We look for the biaxial strain in its plane that gives CoTe2 (single layer) a work function of 4.88 eV, within 0.01 eV, using PBE calculations in GPAW 26.7.0. The available runs cover -1, 0, +1 and +2 % and nothing in between.

We start at 0 % and obtain 4.92 eV. That is too high, and a single run does not show which way to go, so a second run follows at +1 %. It gives 4.95 eV. Treating the change between the last two runs as linear, we expect the target near -1.3 %. The run at -1 %, the nearest available, gives 4.88 eV. The value meets the target of 4.88 eV within the tolerance. The search is complete after three runs.